Tuning the mean nearest-neighbour distance of V4AlC3 (P6_3/mmc) by biaxial strain in the (0001) plane

Using CHGNet 0.3.0 in the chgnet package, we looked for the biaxial strain in the (0001) plane at which the mean nearest-neighbour distance of V4AlC3 (P6_3/mmc) comes to 2.110 Å, allowing a deviation of 0.001 Å. Calculations are available only at 0, +1.5, +3 and +4.5 %, so the answer is limited to these settings.

Starting at +4.5 %, we obtain 2.133 Å.

It is known that stretching a crystal usually moves its atoms apart. As the value so far is too high, the search turned to +3 %, where the result was 2.122 Å.

The last two runs, joined by a straight line, suggest roughly +1.4 %, and the nearest setting we could use, +1.5 %, yields 2.110 Å.

With this the target of 2.110 Å is met within the tolerance, and the search is complete.

Taken together, the runs described above are shown in the table below in the sequence in which they were done.

| strain (%) | mean nearest-neighbour distance (Å) |
|---|---|
| 4.5 | 2.133 |
| 3 | 2.122 |
| 1.5 | 2.110 |